The target is a band gap of 3.84 eV within 0.20 eV. Candidates are 10 films with (110) faces, calculated successively with PBEsol in Quantum ESPRESSO. Earlier calculations give the mean nearest-neighbour distance of each candidate:

```
candidate     crystal structure    film  mean nearest-neighbour distance (Å)
HgRu2Si(110)             P4/mmm   6.2 Å                               2.5324
Cu4SO(110)                P-43m   6.4 Å                               1.9232
SiO2(110)                rutile  14.8 Å                               1.7415
ZrO2(110)              I4_1/amd   4.2 Å                               1.9664
ZnSe(110)           zinc blende   6.0 Å                               2.3941
MnAu4(110)                 I4/m   9.1 Å                               2.7418
AlPO4(110)               C222_1   5.1 Å                               1.5794
FePt(110)                P4/mmm   9.5 Å                               2.6179
Al3Cu(110)               P4/mmm   9.8 Å                               2.6007
ZrN(110)              rock salt  11.2 Å                               2.2083
```

The choice is guided by earlier results for films with (110) faces: those with a larger mean nearest-neighbour distance mostly have a smaller band gap.

The calculation begins with ZrO2(110) and yields 2.76 eV.

Since the value lies below the target, we turn to SiO2(110), whose mean nearest-neighbour distance is smaller at 1.7415 Å. It gives 3.90 eV.

The search stops here: this is the crystal sought.